### Biaxial strain in the (0001) plane required for a target density in MoS2 (P6_3/mmc)

This search finds the biaxial strain in the (0001) plane for which MoS2 (P6_3/mmc) reaches a density of 4.88 g/cm³, with a tolerance of 0.02 g/cm³. Runs use MACE-MPA-0+D3(BJ) in MACE. The answer must come from runs at -3, -1.5, 0, +1.5 and +3 %, since these are the only settings that can be computed.

The first run, at 0 %, gives 4.99 g/cm³. Stretching a crystal usually lowers its density. As the value is too high, +1.5 % is the next setting to try. It gives 4.88 g/cm³. That meets the target within the tolerance. The search stops here after two runs.